Finding the strain along [11-20] under uniaxial stress that gives Ga2InN3 (P6_3mc) a wanted density

We want the density of Ga2InN3 (P6_3mc) to be 6.42 g/cm³, within 0.01 g/cm³, and vary the strain along [11-20] under uniaxial stress to get there. The calculations use PBEsol in Quantum ESPRESSO. The available settings are 0, +1, +2 and +3 %. Runs at other values are not possible.

At 0 % the result is 6.47 g/cm³.

The value so far is too high. Since stretching a crystal usually lowers its density, the next setting should lie on the side that corrects this, so the next run uses +2 %. It gives 6.41 g/cm³.

The result falls within the tolerance. No further runs are needed.

Exactly 6.42 g/cm³ would correspond to about +1.67 %, interpolated between the runs.